Which of 9 crystals of four elements has a Drude plasma energy of 1.92 eV, within 0.08 eV? Candidates were calculated one at a time with r2SCAN+rVV10 in the unnamed code. Earlier calculations had already given the volume per atom of every candidate. These values are listed below.

| candidate | structure | volume per atom (Å³) |
|---|---|---|
| TiTaCN | R3m | 10.34 |
| TiAlCuPt | F-43m | 14.16 |
| TiAlNiCu | F-43m | 12.79 |
| TiAlCuRh | F-43m | 13.71 |
| Al3NiIrRu | P4mm | 12.75 |
| TiVCN | R3m | 9.20 |
| Al3NiPtRu | P4mm | 13.04 |
| Al3NiRhRu | P4mm | 12.70 |
| TiAlCuIr | F-43m | 13.81 |

Earlier results for crystals of four elements showed that those with a larger volume per atom mostly had a lower Drude plasma energy. This guided the choice of candidates. The calculation for TiVCN, taken first, gave 5.09 eV. This was too high, so a crystal with a larger volume per atom came next: Al3NiPtRu, whose volume per atom was 13.04 Å³. It gave 5.36 eV. With Al3NiPtRu, the result moved away from the target despite its volume per atom. The rule of thumb did not hold here, and the search went on. Since the value exceeded the target, TiAlCuPt, with its larger volume per atom of 14.16 Å³, was taken next, giving 1.86 eV. This was the crystal that was sought, and the search stopped after three runs.